We look for the biaxial strain in the (11-20) plane that brings the density of BP (wurtzite) to 2.87 g/cm³, within 0.01 g/cm³, using PBEsol calculations in ABINIT. Only the settings 0, +0.8, +1.6 and +2.4 % are available for calculation.

The search opens at 0 % with a result of 3.00 g/cm³. The current value is too high. It is known that stretching a crystal usually lowers its density, so the search shifts to +1.6 % and finds 2.91 g/cm³.

Fitting a straight line to the last two runs, we expect the target at about +2.31 %. The run at +2.4 %, the nearest setting, returns 2.87 g/cm³. That meets the target of 2.87 g/cm³ within the tolerance, so no further runs are needed.